At which thickness of a film with (10-10) faces does the electron affinity of CdTe (wurtzite) come to 3.98 eV, within 0.03 eV? This was determined from r2SCAN+D4 calculations performed in VASP. The structures were not relaxed in this step but had already been optimised with r2SCAN. Runs are available at 4, 7.9, 11.9 and 15.9 Å and at no other settings.

We began at 11.9 Å, which yielded 3.88 eV. The value is too low, and one point alone does not indicate the direction of the trend. A second run at 4 Å gave 3.42 eV.

This moved away from the target. We therefore turned to the opposite side and calculated at 15.9 Å, obtaining 3.98 eV. With this value inside the tolerance, the search was concluded.